This entry looks for the biaxial strain in the (001) plane at which TaNb5Al4Mo6 (C2) has an in-plane stress of −4.9 GPa, within 0.9 GPa. The runs use SevenNet-l3i5 in SevenNet. No setting other than -2.4, -1.2, +1.2 and +2.4 % is open for a run.

The first run, at +2.4 %, gives 8.1 GPa. The value so far is too high. It is known that more stretching needs more tensile stress. The next setting is therefore −1.2 %. It gives −4.5 GPa. The result meets the target within the tolerance. No further runs are needed.